## Selecting antimony-doped crystals by maximum gap near the Fermi level

The search looks among 10 antimony-doped crystals for one with a maximum gap near the Fermi level of 1.4 eV ± 0.1 eV. Candidates are calculated one by one with r2SCAN+D3(BJ) in GPAW. The table below lists the distance to the site's neighbours of every candidate, taken from earlier calculations.

| candidate | crystal structure | defect | mean distance to neighbours (Å) |
|---|---|---|---|
| Al2GaAs3 | P3m1 | Sb-doped, cell of 24 atoms | 2.58 |
| SiO2 | I4/mcm | Sb-doped, cell of 24 atoms | 2.01 |
| WMo3Se4S4 | R3m | Sb-doped, cell of 24 atoms | 2.73 |
| Al2TeSe | P6_3mc | Sb-doped, cell of 32 atoms | 2.61 |
| WTeSe | P6_3mc | Sb-doped, cell of 24 atoms | 2.71 |
| TiSnSeS3 | P3m1 | Sb-doped, cell of 24 atoms | 2.87 |
| GeSeS | P3m1 | Sb-doped, cell of 27 atoms | 2.60 |
| Ga2SeS | R3m | Sb-doped, cell of 28 atoms | 2.58 |
| SiH | P-3m1 | Sb-doped, cell of 36 atoms | 1.70 |
| GaInTeSe | R3m | Sb-doped, cell of 28 atoms | 2.60 |

Within antimony-doped crystals, earlier results link a larger distance to the site's neighbours to a smaller maximum gap near the Fermi level in most cases. Candidates are chosen with this in mind.

The first candidate is Sb-doped Al2TeSe, with a maximum gap near the Fermi level of 0.7 eV.

Below target, so the search moves to Sb-doped Al2GaAs3, with a smaller distance to the site's neighbours (2.58 Å), and obtains 1.4 eV.

This crystal fits the requirement within the tolerance, which completes the search after two runs.